### Tuning the band gap of GaIn3Se2S2 (P3m1) through the biaxial strain in the (0001) plane

Sought is the biaxial strain in the (0001) plane at which GaIn3Se2S2 (P3m1) has a band gap of 1.2 eV (within 0.1 eV). Calculations with PBE+D3(BJ) in VASP are used for this. Runs may be carried out at -3, -1.5, 0 and +1.5 %, and at no other settings.

The first run is made at -1.5 %, and 0.9 eV is obtained.

Too low a value is found, but one run does not show the direction. A second run at -3 % gives 1.2 eV. The target of 1.2 eV is reached within the tolerance. No further settings were tried.